**Target mean nearest-neighbour distance in crystals that contain niobium**

The task is to identify which of 12 crystals that contain niobium has a mean nearest-neighbour distance within 0.01 Å of 2.22 Å, calculating the mean nearest-neighbour distance with r2SCAN+D3(BJ)+SOC in the unnamed plane-wave code for one candidate at a time. Known values of mean atomic mass for all candidates:

```
candidate   structure  mean atomic mass (u)
TaNb7N8         P-6m2                  59.0
Ta5NbC3          P31m                 114.9
NbN         NiAs type                  53.5
Ti2NbMoN2        Imm2                  52.1
ZrNb2CN2       I4/mmm                  52.8
Ta3NbC4         Pm-3m                  85.5
Nb3B2          P4/mbm                  60.1
Hf5NbC3          P31m                 113.5
Ti5NbC3          P31m                  40.9
Nb2Mo3         I4/mmm                  94.7
Nb5W3Se8S8         P1                  79.3
Nb2C             Pnnm                  65.9
```

Among crystals that contain niobium, a higher mean atomic mass has mostly gone with a larger mean nearest-neighbour distance in earlier results, and the search uses this as a guide. Candidate 1, ZrNb2CN2, yields 2.20 Å. Too low. Next is NbN, whose mean atomic mass is higher at 53.5 u. Result: 2.20 Å. Below target, so the search moves to TaNb7N8, with a higher mean atomic mass (59.0 u), and obtains 2.20 Å. The result falls short of the target. Moving to a higher mean atomic mass, we take Nb3B2 (60.1 u), which gives 2.22 Å. This crystal fits the requirement within the tolerance, which completes the search after four runs.